For Co2NiRhP2 (P-62m), the pressure is changed until the volume per atom comes to 10.9 Å³, within 0.1 Å³. Method: PBE. Program: the unnamed code. Runs are available only at 0, 5, 10 and 15 GPa.

At 0 GPa, the first run gives 11.7 Å³. The value so far is too high. Since pressure lowers the volume per atom, the next setting is 10 GPa. It gives 11.2 Å³. A straight line through the last two runs reaches the target at about 16.0 GPa. The nearest setting available is 15 GPa. It gives 10.9 Å³. That is close enough to 10.9 Å³. Search done after three runs.